### Tuning the minimum optical phonon frequency of Sb4Te5Se (single layer): a search over biaxial strain in its plane

Runs with PET-MAD-S 1.6 in UPET are used to determine the biaxial strain in its plane at which Sb4Te5Se (single layer) has a minimum optical phonon frequency of 36.6 cm⁻¹, within 0.6 cm⁻¹. Calculations are available only at 0, +0.5, +1 and +2 %.

The search begins at 0 %, which gives 37.9 cm⁻¹.

With the first result too high at an end of the range, only one side of the settings was left to try. Setting +0.5 % came next and yielded 36.2 cm⁻¹.

This lies within the tolerance, so the search ends here.